The goal is the biaxial strain in the (001) plane at which GeO2 (rutile) has an elastic constant C33 of 546.3 GPa, to within 0.8 GPa. Each run uses PBEsol in Quantum ESPRESSO 7.5. Only -1.5, 0, +1.5 and +3 % are open to calculation.

We start at 0 % and get 535.6 GPa.

The result lies below the target. Which way to move is not yet clear, so a second run follows at +1.5 %. It gives 541.0 GPa.

Assuming a straight line through the last two runs, the target falls at about +3.0 %. The nearest setting, +3 %, gives 545.8 GPa.

With 545.8 GPa, the run at +3 % meets the target of 546.3 GPa. In total, three runs were needed.